## Adjusting pressure to obtain a given minimum direct gap for KLaS2 (R-3m)

At which pressure does the minimum direct gap of KLaS2 (R-3m) come to 2.763 eV, within 0.010 eV? I settle this with PBEsol calculations in VASP. I can run the calculations only at the following settings: 0, 1.5, 3 and 4.5 GPa.

I start at 1.5 GPa. The result is 2.682 eV.

The result falls short of the target. To see which way to move, I make a second run at 4.5 GPa, which gives 2.540 eV.

The linear estimate from the last two runs is about -0.2 GPa. The closest setting is 0 GPa. It gives 2.760 eV.

The result lies within the tolerance. I end the search after three runs.

The table below lists all runs described above, in the order in which I made them.

| pressure (GPa) | minimum direct gap (eV) |
|---|---|
| 1.5 | 2.682 |
| 4.5 | 2.540 |
| 0 | 2.760 |